Among 12 films with (11-20) faces that contain sulfur, one with an electron affinity of 4.08 eV ± 0.03 eV is sought. Each candidate is calculated in turn, using PBEsol in VASP.

Band gap from earlier calculations, by candidate:

```
candidate,crystal structure,film,band gap (eV)
Mg2ZnCdS4(11-20),R-3m,7.4 Å,1.1
NaLuS2(11-20),R-3m,5.8 Å,1.8
ZnS(11-20),P6_3mc,9.5 Å,2.6
MgZnSeS(11-20),P3m1,10.0 Å,2.5
Zn3TeSeS(11-20),P3m1,8.1 Å,1.9
Zn3BeSeS3(11-20),P3m1,9.4 Å,2.5
MgCdS2(11-20),R3m,8.1 Å,2.4
Mg3HgTe3S(11-20),P3m1,11.1 Å,1.5
GeS(11-20),R3m,16.9 Å,0.6
Zn2CdSeS2(11-20),P3m1,7.9 Å,1.9
Mg3Te2S(11-20),P-3m1,8.0 Å,1.2
Mg2ZnS3(11-20),P-3m1,9.1 Å,1.0
```

Among films with (11-20) faces that contain sulfur, a larger band gap mostly goes with a smaller electron affinity, according to earlier results. The search uses this.

Starting with MgCdS2(11-20), the calculation gives 3.91 eV. Below target. Zn3TeSeS(11-20), whose band gap is smaller at 1.9 eV, gives 3.64 eV. The value for Zn3TeSeS(11-20) departs from the target, against expectation from band gap. Other factors matter. The search continues. Since the value fell short of the target, Mg3Te2S(11-20), with a smaller band gap of 1.2 eV, was calculated next, yielding 3.77 eV. That is too low. Next comes a crystal with a smaller band gap: GeS(11-20), at 0.6 eV. It gives 4.08 eV. This crystal satisfies the search for 4.08 eV. Total: four runs.